The aim is to find the biaxial strain in the (0001) plane that brings the volume per atom of HfSiC2 (P6_3mc) to 13.089 Å³, within a tolerance of 0.020 Å³. The calculations are carried out with PBEsol in the unnamed plane-wave code. Calculations could be carried out only at the following settings: -1.6, -0.8, 0, +0.8 and +1.6 %.

The initial run at 0 % returned 12.973 Å³. Given that stretching a crystal usually gives it more volume, a value that is too low indicates on which side the next setting should lie. Accordingly, +1.6 % was chosen and gave 13.185 Å³. A linear estimate from the last two results places the target near +0.88 %. The run at +0.8 %, the closest setting available, gave 13.082 Å³. The target is thus met within the tolerance, and the search concludes.

The table below records each of these runs in the sequence in which it was performed.

| strain (%) | volume per atom (Å³) |
|---|---|
| 0 | 12.973 |
| 1.6 | 13.185 |
| 0.8 | 13.082 |